For 12 films that contain calcium I look for an ionisation energy of 4.984 eV, allowing 0.200 eV. The ionisation energy is calculated in GPAW with PBE0@PBE, one candidate after another. Before these calculations I relaxed the crystal structures with a different method, PBEsol.

I list the band gap of each candidate as found in earlier calculations.

```
candidate        crystal structure                    film  band gap (eV)
BaCaF4(11-20)                 R-3m                   6.2 Å           7.95
CaMg2Bi2(0001)               P-3m1                  15.2 Å           1.81
SrCaF4(101)                 P4/mmm                  12.9 Å           9.23
Ca2OsH6(111)                 Fm-3m                   4.1 Å           4.39
Ca4SiGe(101)                P4/mmm                   8.2 Å           1.92
CaF2(001)                     Pnma                  13.9 Å           9.19
CaSO4(110)                   F-43m                   9.0 Å           6.55
Ca2BrCl3(11-20)              P-6m2                   9.4 Å           6.10
Ca2ZrSnS6(010)              P2_1/c                  14.0 Å           2.47
CaLiAlF6(11-20)               P312                  10.0 Å           9.25
CaZnF4(010)                   Cmmm                   7.1 Å           8.10
BaCaH2Cl2(100)                   –  9 Å, Ca at the surface           5.91
```

I choose candidates with the help of earlier results for films that contain calcium: in these, the band gap and the ionisation energy mostly rise together, so a larger band gap points to a higher ionisation energy.

Beginning with Ca4SiGe(101), I get 3.436 eV. To bring the value up I take Ca2OsH6(111), whose band gap of 4.39 eV is larger. It yields 5.005 eV. The search is complete after two runs, since this is the crystal sought.